**The Debye temperature of CsCl (CsCl type) as a function of share of Cs replaced by K**

For CsCl (CsCl type), we seek the share of Cs replaced by K giving a Debye temperature of 187 K, with a tolerance of 5 K, from LDA calculations carried out in Quantum ESPRESSO 7.5. Calculations are available only at 0, 25, 50, 75 and 100 %.

Starting at 100 %, we obtain 290 K. Because the first run, at the end of the range, produced a value above the target, the search continued on the only side left. The run at 50 % gave 221 K.

From the last two runs, a linear estimate puts the target at about 25 %. The closest available setting is 25 %, which gives 202 K. Drawing a straight line through the last two results gives about 5 % for the target. At 0 %, the nearest setting available, the result is 187 K. This value falls within the tolerance, and no further runs are needed.